A Young's modulus of 32 GPa, within 1 GPa, is the target of this search among 10 crystals of space group I-4 that contain selenium. For each candidate, the Young's modulus is obtained from a separate SevenNet-l3i5 calculation in SevenNet 0.13.0.

The following table lists the formation energy of every candidate, as known from earlier calculations.

```json
[
  {"candidate": "LiGa2CuSe4", "formation energy (eV/atom)": -0.70},
  {"candidate": "Cu2HgSnSe4", "formation energy (eV/atom)": -0.28},
  {"candidate": "CdHg4Te4Se", "formation energy (eV/atom)": -0.23},
  {"candidate": "AlAg2BSe4", "formation energy (eV/atom)": -0.35},
  {"candidate": "Ga2CuAuSe4", "formation energy (eV/atom)": -0.39},
  {"candidate": "MgHg4Te4Se", "formation energy (eV/atom)": -0.31},
  {"candidate": "LiSiBSe4", "formation energy (eV/atom)": -0.52},
  {"candidate": "GaInCdSe4", "formation energy (eV/atom)": -0.61},
  {"candidate": "ZnCu2GeSe4", "formation energy (eV/atom)": -0.37},
  {"candidate": "ZnHg4Te4Se", "formation energy (eV/atom)": -0.24}
]
```

The choice of candidates is guided by earlier results for crystals of space group I-4 that contain selenium, in which a higher formation energy mostly goes with a lower Young's modulus.

For ZnCu2GeSe4, the first candidate, the calculated Young's modulus is 56 GPa. This result is above the target, so a crystal with a higher formation energy is taken next: CdHg4Te4Se, whose formation energy is −0.23 eV/atom. It gives 32 GPa. The target is thereby met within the tolerance, and this crystal is taken as the one looked for.